# Finding the pressure that gives NaLi3H8N4 (C2) the minimum direct gap we want

Our task is to find the pressure at which NaLi3H8N4 (C2) has a minimum direct gap of 3.53 eV, within 0.03 eV. We shall do this by running r2SCAN calculations in the unnamed code. Each calculation has to use one of the settings listed here: 0, 1.5, 3 and 4.5 GPa.

A first run at 0 GPa returns 3.28 eV. Because the first run was already at an extreme setting and came out too low, only settings in the other direction remain. We therefore move to 3 GPa, which gives 3.73 eV. The last two runs define a straight line, which crosses the target near 1.7 GPa. The closest setting on offer is 1.5 GPa. It gives 3.54 eV. This lies within the tolerance, so the search is finished after three runs.